The goal is a mean nearest-neighbour distance of 2.3113 Å for GePb4C3 (P-4m2), with a tolerance of 0.0030 Å. We vary the pressure and calculate each case with PBEsol in VASP. Runs can only be made at 0, 2, 4 and 6 GPa.

A first calculation at 0 GPa gives 2.3647 Å. Here the result is too high. Since pressure usually brings the atoms closer together, we can tell where to look rather than guess. The next run uses 2 GPa, and it yields 2.3446 Å. Following the straight line through the last two runs leads to about 5.3 GPa. So the next run is at 6 GPa, which yields 2.3110 Å. That is close enough to 2.3113 Å, and we can stop here.